Which biaxial strain in the (010) plane brings the volume per atom of MgSiO3 (C2/c) to a set value?

The task is to find the biaxial strain in the (010) plane at which MgSiO3 (C2/c) has a volume per atom of 10.532 Å³, within 0.010 Å³. Calculations with PET-OMat-S in UPET provide the answer. You can run the calculation only at -1, -0.5, 0, +0.5 and +1 %.

The first run, at 0 %, gives 10.505 Å³. The current value is too low. From physics we know that stretching a crystal usually gives it more volume, so +1 % is the sensible next choice. It yields 10.636 Å³.

The target lies between the results at 0 % and +1 %, so the next run uses +0.5 %, between the two. It gives 10.564 Å³. No setting reaches the target of 10.532 Å³. The neighbouring settings 0 % and +0.5 % give results on either side of it, but neither lies within the tolerance. The closer one is 0 %, with 10.505 Å³. A straight line between the two results crosses the target at about +0.23 %.

Here are all the runs so far, listed in the order in which they were done.

```
strain (%)  volume per atom (Å³)
0                         10.505
1                         10.636
0.5                       10.564
```